### Finding the strain along [0001] under uniaxial stress at which GaCuPCl (R3m) reaches the wanted minimum direct gap

The question was what strain along [0001] under uniaxial stress brings the minimum direct gap of GaCuPCl (R3m) to 1.461 eV, give or take 0.010 eV. I searched for the answer with PBEsol in SIESTA 5.4.2. I can't choose the setting freely. The runs can be done at 0, +1.5, +3 and +4.5 % and at no other values.

I began with 0 %, which gave 1.634 eV. The value from my first run was too high, and that run had used the last setting available in that direction. That left one side only, so I tried +1.5 % and got 1.559 eV. A linear estimate from the two latest runs gives about +3.5 %. The nearest available setting is +3 %, and there the result was 1.467 eV. This meets the target of 1.461 eV within the tolerance, and I ended the search after three runs.

Here is the full list of runs, in the order I ran them.

```
strain (%)  minimum direct gap (eV)
0                             1.634
1.5                           1.559
3                             1.467
```